### Screening crystals of three elements by effective hole mass

Of 10 crystals of three elements, one is sought whose effective hole mass is 0.32 mₑ, within 0.07 mₑ. Runs use WC in GPAW 26.7.0, one candidate after another. Before these calculations, each structure was relaxed using PBEsol.

From earlier calculations, the candidates have the following values of band gap.

\begin{tabular}{lr}
\hline
candidate & band gap (eV) \\
\hline
Al2GaP3 (P3m1) & 1.4 \\
Al2GaSb3 (P3m1) & 0.5 \\
Zr3GeO8 (P2/m) & 2.3 \\
K2BrCl (C2/m) & 4.6 \\
Zn5Te4Se (I-4) & 1.2 \\
Zn2SO (Cm) & 1.2 \\
Hf3SnSe8 (P-4) & 1.2 \\
Cu2AgI3 (I-4m2) & 1.0 \\
LuTaO4 (I-4m2) & 2.5 \\
ZrSiC2 (P3m1) & 0.6 \\
\hline
\end{tabular}

Earlier results suggest a rule for crystals of three elements. Those with a larger band gap mostly show a larger effective hole mass, and the next candidate is picked accordingly.

For Zn2SO, the first candidate, the effective hole mass is 0.43 mₑ.

That is too high, so next comes a crystal with a smaller band gap: Cu2AgI3, at 1.0 eV. It gives 0.36 mₑ.

Having found the crystal that meets the target, the search stops after two runs.